## Finding the biaxial strain in the (001) plane that gives SiPbO3 (cubic perovskite) the desired minimum direct gap

Calculations with rMS-RPBEl in VASP 6.6.1 were used to determine at which biaxial strain in the (001) plane the minimum direct gap of SiPbO3 (cubic perovskite) comes to 2.581 eV, within 0.040 eV. Runs are available at -4.5, -3, -1.5 and 0 % and at no other settings, which means the setting in question can only be one of these.

The initial run is made at 0 % and gives 3.374 eV.

With the first run placed at an extreme setting and its result too high, the remaining choices all lay on one side of it. The search therefore continued with −3 %, and the result there was 2.864 eV.

From a straight line through the last two runs, the target should be reached at about −4.7 %. The next run is therefore made at −4.5 %, the nearest setting available, and gives 2.572 eV.

This lies within the tolerance, so the search ends here after three runs.

Taken together, the runs described above are summarized below in the order of their execution.

```
strain (%),minimum direct gap (eV)
0,3.374
-3,2.864
-4.5,2.572
```